Adjusting the pressure until Ga2SeS (R3m) has the required band gap

Goal: find the pressure at which Ga2SeS (R3m) has a band gap of 0.79 eV (±0.01 eV). All runs used LDA in VASP. Relaxation was done separately, with PBE+D3(BJ). Runs are only available at 0, 1.5, 3, 4.5 and 6 GPa.

The first run, at 0 GPa, gives 0.91 eV.

The value from the first run, at the edge of the available settings, is too high. That leaves one direction only, and 3 GPa gives 0.79 eV.

Close enough to 0.79 eV, so that ends the search after two runs.